**On the strain along [111] under uniaxial stress required for a given transverse strain of EuTe (rock salt)**

Which strain along [111] under uniaxial stress brings the transverse strain of EuTe (rock salt) to -0.68 %, within 0.07 %? Calculations with PBEsol in VASP 6.6.1 can answer this. Runs are possible at -2, -1, +1 and +2 % and at no other settings.

At -1 %, the calculation gives 0.33 %. Because a crystal that is stretched in one direction usually shrinks across it, and the current value is too high, the appropriate next step is +1 %. The run there gives -0.32 %. A straight line through the last two runs reaches the target at about +2.1 %. The nearest available setting is +2 %, which gave -0.65 %. The target is met at +2 %, where the calculation gives -0.65 %. In total, three runs were made.